Among 12 films that contain mercury, I wanted to find one with a work function of 4.68 eV, allowing 0.06 eV. Rather than calculating all of them, I computed the work function with PBEsol in VASP 6.6.1 for one candidate after another.

The following table summarises the mean nearest-neighbour distance of each candidate, taken from calculations carried out earlier.

\begin{tabular}{lrrr}
\hline
candidate & crystal structure & film & mean nearest-neighbour distance (Å) \\
\hline
HgSn3(0001) & P6\_3/mmc & 11.0 Å & 3.2378 \\
CdHgPt2Pb2(110) & – & 9 Å, Hg at the surface & 2.7678 \\
LiHg(110) & CsCl type & 9.2 Å & 2.8025 \\
TaHgS2(11-20) & R-3m & 9.9 Å & 2.4854 \\
Al4NiHg(11-20) & R-3m & 8.3 Å & 2.4170 \\
In2Hg(100) & – & 9 Å, Hg at the surface & 3.1385 \\
MgHg2(100) & I4/mmm & 9.5 Å & 2.9063 \\
Nb3Hg2(001) & – & 8 Å, Hg at the surface & 2.8605 \\
Ca2ZnHg(110) & – & 10 Å, Zn at the surface & 3.0802 \\
HgP2(11-20) & P6\_3/mmc & 8.2 Å & 2.3901 \\
In10Au2Hg3(100) & – & 9 Å, Au at the surface & 2.9482 \\
K2AgHg3(110) & – & 9 Å, Ag at the surface & 3.0045 \\
\hline
\end{tabular}

For films that contain mercury, previous results indicate that the work function is mostly smaller when the mean nearest-neighbour distance is larger. This tells me which candidate to take next. The first candidate is LiHg(110), with a work function of 3.61 eV. Since the value falls short of the target, the next candidate should have a smaller mean nearest-neighbour distance. I chose HgP2(11-20) (2.3901 Å) and obtained 4.69 eV. This crystal is the one sought, and two runs were enough to find it.